Our target is a volume per atom of 13.5 Å³ for LiH (rock salt), within 0.3 Å³. We vary the share of Li replaced by Na and calculate each setting with PBEsol in VASP 6.6.1. At present the workflow accepts just the settings 0, 25, 50, 75 and 100 %.

At 50 %, the first calculation yields 11.1 Å³. Too low so far. To learn which way to go, we add a run at 100 %, which gives 13.7 Å³.

The result matches 13.5 Å³ within the tolerance, and the search stops after two runs. We interpolate between the runs and find that 13.5 Å³ exactly corresponds to about 96.2 %.